**Share of S replaced by As required for a target gap between filled and empty levels in KCrP2S7 (C2)**

For KCrP2S7 (C2), the share of S replaced by As giving a gap between filled and empty levels of 0.793 eV, within 0.002 eV, is located through PBE calculations in the unnamed code. Runs are possible only at 0, 4.76, 7.14 and 14.29 %.

A first calculation at 4.76 % yields 0.797 eV.
The result exceeds the target. A second run at 14.29 %, to find the direction, gives 0.743 eV.
The target lies between the results at 4.76 % and 14.29 %. The next run, at 7.14 %, gives 0.793 eV.
The target is met within the tolerance, which ends the search.